The goal is the strain along [0001] under uniaxial stress at which Li2NbBiO6 (R-3) has a band gap of 3.01 eV, to within 0.01 eV. Each run uses GLLB-SC in GPAW. PBEsol was used for the relaxation that preceded these calculations. Calculations can be done for -0.75, 0, +0.75 and +1.5 % and for no other setting.

We start at +0.75 % and get 3.06 eV.

The value is too high, and one point gives no direction. A second run at −0.75 % gives 3.15 eV.

A straight line through the last two results points to +1.58 %. The nearest setting we can use is +1.5 %. It gives 3.01 eV.

Close enough to the target of 3.01 eV. The search ends after three runs.